### Which of the crystals that contain indium has the effective hole mass we want

The goal is to find, among 13 crystals that contain indium, one with an effective hole mass of 1.562 mₑ to within 0.060 mₑ. We compute the effective hole mass candidate by candidate, using PBEsol in VASP. Here is the band gap for every candidate, taken from earlier calculations:

```
candidate,structure,band gap (eV)
YAl2InO6,R3,3.4
Al2In3P5,R3m,1.1
Al2InSb3,I-4m2,0.8
InBN2,R-3m,0.4
AlGa3In2AsP5,Cm,1.0
AlInGeSnO6,R3,1.4
Al4In2AsP5,P3m1,1.3
La2In2N3F3,Pm,1.4
LaScIn2O6,R32,2.8
ZnIn2Te4,I-42m,0.6
ScIn2N3,Immm,0.8
Al2GaIn2Sb5,C2,0.4
ZnIn2Te2Se2,Fmm2,0.4
```

So for crystals that contain indium, earlier results say the band gap and the effective hole mass mostly rise together. A larger band gap tends to mean a larger effective hole mass, and we pick on that basis.

1. The search opens with Al2In3P5, with an effective hole mass of 0.236 mₑ.
2. This undershoots. The search turns to LaScIn2O6, whose band gap is larger at 2.8 eV. The result is 1.404 mₑ.
3. The result lies below the target. The next candidate therefore has a larger band gap, namely YAl2InO6 at 3.4 eV, and gives 1.561 mₑ.

Here we have it: this crystal is the one we wanted.